The question is at which pressure the lattice parameter c of Si13Ge (Cm) reaches 9.338 Å, within 0.002 Å. Calculations with LDA in CP2K answer it. The available settings are limited to 0, 0.5, 1 and 1.5 GPa.

The first setting tried is 0 GPa. The calculation gives 9.354 Å. The last value was too high. It is known that pressure usually shortens the lattice parameters. We therefore try 1 GPa. With this setting the result is 9.322 Å. A straight line through the two latest runs suggests about 0.50 GPa. The run is made at 0.5 GPa, the closest available setting. It gives 9.338 Å. This value is close enough to 9.338 Å. The search ends after three runs.

The runs described above are summarized in the next table. Their order is the order in which they were made.

| pressure (GPa) | c (Å) |
|---|---|
| 0 | 9.354 |
| 1 | 9.322 |
| 0.5 | 9.338 |